### Search for the biaxial strain in the (100) plane at which ZrTiSi2 (P2_1/m) reaches a given volume per atom

The search looks for the biaxial strain in the (100) plane that brings the volume per atom of ZrTiSi2 (P2_1/m) to 16.61 Å³ within 0.03 Å³, using SevenNet-0 calculations in SevenNet 0.13.0. Calculations can be run at 0, +1, +2 and +3 % and at no other settings.

At 0 %, the first calculation gives 16.43 Å³. With the value too low, the search moves toward +2 % because stretching a crystal usually gives it more volume. That run gives 16.84 Å³. From a straight line through the last two results, the target lies near +0.9 %. At +1 %, the closest available setting, the result is 16.63 Å³. The target is met at +1 %, with 16.63 Å³.

All runs from the steps above are collected here in the order of execution.

```
strain (%)	volume per atom (Å³)
0	16.43
2	16.84
1	16.63
```